Which of 12 crystals that contain tellurium has an effective hole mass of 0.17 mₑ, within 0.02 mₑ? The effective hole mass is calculated with PBE in VASP 6.6.1, one candidate at a time.

Earlier calculations already provide the minimum direct gap for each candidate. These values are:

\begin{tabular}{lrr}
\hline
candidate & structure & minimum direct gap (eV) \\
\hline
LiInTe2 & I-42d & 1.4 \\
Zn8Te3Se4S & P3m1 & 0.3 \\
Mg2Zn5CdTe8 & R3m & 0.9 \\
ZnCdTeSe & Pmm2 & 0.5 \\
Na2YTe2F & Cmmm & 1.3 \\
Zn3CdTe4 & P3m1 & 0.8 \\
La4Te3N2 & Pnnm & 0.7 \\
Zn4Te3Se & R3m & 0.6 \\
PbTe & rock salt & 0.8 \\
KLiTe2H2 & Pm & 2.3 \\
Zn2Pb2TeS3 & P3m1 & 1.3 \\
Zn2Cd3TeSe4 & Cm & 0.6 \\
\hline
\end{tabular}

Within crystals that contain tellurium, earlier results link a larger minimum direct gap to a larger effective hole mass in most cases. Candidates are chosen with this in mind.

1. We start with LiInTe2: 0.36 mₑ.
2. Above target, so the search moves to Mg2Zn5CdTe8, with a smaller minimum direct gap (0.9 eV), and obtains 0.34 mₑ.
3. That is too high, so a crystal with a smaller minimum direct gap comes next: ZnCdTeSe, with a minimum direct gap of 0.5 eV. It gives 0.14 mₑ.
4. Since the value is below the target, the next candidate has a larger minimum direct gap: Zn2Cd3TeSe4 at 0.6 eV, giving 0.16 mₑ.

With this result the crystal in question is found, after four runs.